## Setting the in-plane stress of Ir (hcp) through the biaxial strain in the (0001) plane

Which biaxial strain in the (0001) plane brings the in-plane stress of Ir (hcp) to -14.4 GPa within 1.0 GPa? r2SCAN runs in GPAW 26.7.0 decide it. Only -2, -1, +1 and +2 % are available as settings.

First run at +1 %: 6.2 GPa. Because more stretching needs more tensile stress and the current value is too high, -2 % is tried next. It gives -13.7 GPa. This lies within tolerance. No further runs are needed.